At which share of Ga replaced by Al does the transverse speed of sound of Ga4GeSb2Te (I-42m) reach 2.28 km/s, within 0.02 km/s? Calculations with MACE-MPA-0 in MACE answer this. The choice of setting is limited to 0, 25, 50, 75 and 100 %.

The calculation at 100 % comes first. It gives 2.44 km/s. The first run sat at an end of the range. Its value was too high. So only the settings on one side are left. We try 75 % next and get 2.35 km/s.

Draw a straight line through the last two results. It meets the target near 56 %. So the next run is at 50 %, which gives 2.27 km/s. That is close enough. The search took three runs.